### Which of the crystals that contain mercury reaches the wanted minimum direct gap

Using GPAW with PBE, the workflow calculates the minimum direct gap of 10 crystals that contain mercury one by one until it finds a value of 0.25 eV, within 0.05 eV. Before these calculations, the crystal structures had been relaxed with a different method, PBEsol.

For all candidates the mean atomic mass is known in advance, as the following table shows.

```
candidate   structure  mean atomic mass (u)
Mg2HgSeS2        Imm2                 65.38
Cd2HgTe3        I-4m2                134.70
K2Hg3Ge2S8         C2                 72.11
Zn2HgTe2Se       Imm2                110.92
Zn3HgS4          P3m1                 65.62
ZnCdHgTe3        Imm2                126.86
Ga2HgSe4          I-4                 93.70
Ba2Ga2HgO6       R-3m                 64.61
ZnHgS2             P2                 82.52
MgHgS2          P-4m2                 72.25
```

The choice is guided by earlier results for crystals that contain mercury, where the minimum direct gap is mostly smaller when the mean atomic mass is higher. Beginning with Ga2HgSe4, the workflow obtains a minimum direct gap of 1.06 eV. Since the result lies above the target, a crystal with a higher mean atomic mass is taken next: Cd2HgTe3, at 134.70 u, which gives 0.25 eV. Since the result lies within the tolerance around the target of 0.25 eV, this crystal is the one sought, and the search is complete.